My question here is simple: what strain along [010] under uniaxial stress brings the transverse strain of Al5CoNi2Pt2 (C2/m) to −0.6 %, give or take 0.1 %? To find out, I ran PET-OMat-S calculations in UPET. The settings available to me were limited to -1.6, -0.8, +0.8 and +1.6 %.

The first calculation, at −1.6 %, comes out at 0.6 %. So far the value was too high. It is well established that a crystal that is stretched in one direction usually shrinks across it, so the next setting to try was −0.8 %, and it gave 0.3 %. The linear estimate from the last two runs is about +1.60 %. The nearest setting I can use is +1.6 %, which gives −0.6 %. That result lies within the tolerance, so three runs were all it took.